A target effective electron mass among crystals of space group I-4m2

We look for a crystal among 8 crystals of space group I-4m2 whose effective electron mass is 2.349 mₑ, to within 0.080 mₑ. Candidates are calculated one by one with WC in SIESTA 5.4.2. The atomic positions and cell shapes were taken from a prior relaxation with PBE. For each candidate, the band gap from earlier calculations is as follows.

```
candidate,band gap (eV)
MgCd4TeS4,0.6
LuNbSi2O8,2.6
ZrSi2GeO8,1.0
LuNbGe2O8,2.8
Al2Ga3P5,1.4
Al2Ga3N5,2.3
LuNbSiGeO8,2.7
Al2Ga3As5,0.7
```

Among crystals of space group I-4m2, a larger band gap has mostly gone with a larger effective electron mass in earlier results. We use this to pick the next candidate.

1. For the first candidate, MgCd4TeS4, the effective electron mass comes out as 0.112 mₑ.
2. Since the value falls short of the target, LuNbSiGeO8 was taken next because of its larger band gap of 2.7 eV. The result is 2.385 mₑ.

This crystal meets the target of 2.349 mₑ, and the search stops after two runs.